At what pressure does the band gap of AlGa5N6 (Cm) reach 3.509 eV, within 0.020 eV? Calculations with HSE06@PBE in GPAW answer this question. The crystal structures had been relaxed beforehand with a different method, PBE. The available runs are limited to 0, 2.5, 5 and 7.5 GPa.

Starting at 0 GPa, we obtain 3.297 eV. With the first run at the edge of the range and its value too low, one side of the range is closed. The next run is at 5 GPa. Its value is 3.522 eV. This lies within the tolerance. The search ends here.